Matching a wanted refractive index within a set of crystals that contain antimony

The target is a refractive index of 1.40, within 0.06, and the candidates are 11 crystals that contain antimony. Calculations with PBEsol in Quantum ESPRESSO are run for one of them at a time. For each candidate the minimum direct gap is known from earlier calculations, and the values are as follows.

| candidate | structure | minimum direct gap (eV) |
|---|---|---|
| Li5SbO5 | C2/m | 3.4 |
| NaSbF6 | Fm-3m | 5.0 |
| NaSbO3 | Pnma | 1.4 |
| Cs3Sb2Cl9 | P321 | 2.2 |
| Li3Sb | P6_3/mmc | 1.8 |
| NaSrSb | half-Heusler | 1.7 |
| KSbF6 | Fm-3m | 5.3 |
| NaSbO3 | R-3 | 2.9 |
| LiSbF6 | Fm-3m | 4.8 |
| Cs2AgSbF6 | Fm-3m | 3.0 |
| TiIrSb | half-Heusler | 1.7 |

For crystals that contain antimony, earlier results suggest that where the minimum direct gap is larger, the refractive index is mostly lower. That points us toward the next candidate.

1. We start with Cs2AgSbF6, which gives 1.79.
2. That is too high, so we turn to a crystal with a larger minimum direct gap: Li5SbO5, whose minimum direct gap is 3.4 eV. It gives 1.82.
3. The result for Li5SbO5 went against the rule of thumb, away from the target. This shows the minimum direct gap is not the whole story, and the search continues. Since the value is too high, we pick a candidate with a larger minimum direct gap. That is LiSbF6, at 4.8 eV, which yields 1.39.

That matches the target of 1.40, so this crystal is the one sought.